**Screening titanium vacancies for a chosen defect formation energy**

Target: a defect formation energy of 16.239 eV (tolerance 0.400 eV) among 13 titanium vacancies. I run r2SCAN in VASP on one candidate after another.

I collect the outward shift of the neighbours of each candidate from earlier calculations in the table below.

```
candidate  crystal structure                                      defect  mean outward shift of neighbours (Å)
Ti5SiN8                  I-4  Ti vacancy (site 1 of 2), cell of 27 atoms                                  0.10
TiAl6W                  Cmmm                Ti vacancy, cell of 31 atoms                                 −0.01
Ti5CN4                  C2/m  Ti vacancy (next to 6 N), cell of 29 atoms                                  0.09
HfTi3Si8                Amm2  Ti vacancy (site 2 of 2), cell of 35 atoms                                 −0.09
ZrTi3N4                Pm-3m                Ti vacancy, cell of 31 atoms                                  0.10
TiP2S6                  Fdd2                Ti vacancy, cell of 35 atoms                                 −0.10
TiNbC2                P4/mmm                Ti vacancy, cell of 31 atoms                                  0.09
TiPtSi                  Pnma                Ti vacancy, cell of 23 atoms                                 −0.02
TiCd2SnO6                 R3                Ti vacancy, cell of 39 atoms                                  0.25
Ti3Al8Mo                Amm2  Ti vacancy (site 3 of 3), cell of 35 atoms                                 −0.04
TiSiC2                  P3m1  Ti vacancy (site 3 of 3), cell of 35 atoms                                  0.09
Ti4NbN5                 C2/m  Ti vacancy (site 1 of 2), cell of 29 atoms                                  0.07
TiC                 P6_3/mmc                Ti vacancy, cell of 31 atoms                                  0.11
```

For titanium vacancies, earlier results suggest that the defect formation energy is mostly higher where the outward shift of the neighbours is larger. I pick candidates on that basis. Run 1 is the Ti vacancy in TiC, giving 7.266 eV. The result is too low. Next is the Ti vacancy in TiCd2SnO6, with an outward shift of the neighbours of 0.25 Å, which is larger. It gives 16.014 eV. That is the one. I stop here.